# Screening films that contain lithium for a set minimum direct gap

The task: find, among 13 films that contain lithium, a crystal whose minimum direct gap comes within 0.1 eV of 1.3 eV. The unnamed code computes one candidate after the other with PBE.

Each candidate's mean nearest-neighbour distance comes from earlier calculations and appears in the table below.

| candidate | crystal structure | film | mean nearest-neighbour distance (Å) |
|---|---|---|---|
| SrLiSbS3(001) | P2_1/c | 12.1 Å | 2.54 |
| Li5Zn7In2P7(110) | – | 14 Å, In at the surface | 2.49 |
| LiNbO3(10-11) | R-3 | 13.0 Å | 1.90 |
| LiCuS(11-20) | P6_3/mmc | 3.9 Å | 2.20 |
| Na3LiI4(10-10) | R-3m | 5.2 Å | 2.96 |
| Li2Nb2SO5(10-11) | – | 9 Å, S at the surface | 1.95 |
| LiMgP(10-10) | P-62m | 17.0 Å | 2.54 |
| Li2TaSbO6(11-20) | R-3 | 10.4 Å | 1.94 |
| Li3PSe2S2(100) | P-42_1m | 6.2 Å | 2.24 |
| Li2S(110) | antifluorite | 4.0 Å | 2.37 |
| LiTaO3(11-20) | R3c | 5.2 Å | 1.87 |
| Li4CdP2(11-20) | R-3m | 4.4 Å | 2.41 |
| Li5Zn7Cu2P7(110) | – | 14 Å, Cu at the surface | 2.44 |

In earlier results for films that contain lithium, candidates whose mean nearest-neighbour distance is larger mostly have a minimum direct gap that is smaller. This guides which one the search tries.

We begin with Li5Zn7Cu2P7(110), which gives 0.6 eV. That is too low, so we pick a crystal with a smaller mean nearest-neighbour distance: Li3PSe2S2(100), with 2.24 Å. It gives 2.5 eV. A linear estimate from the last two results points to a mean nearest-neighbour distance near 2.37 Å. The closest candidate left is Li2S(110), at 2.37 Å, which yields 3.5 eV. Here the rule of thumb fails: Li2S(110) lands further from the target, and the mean nearest-neighbour distance proves only a rough guide. The search continues. Since the value lies above the target, we choose Li4CdP2(11-20) for its larger mean nearest-neighbour distance, 2.41 Å. Its result is 1.4 eV. The result meets the target of 1.3 eV, so this crystal is the answer.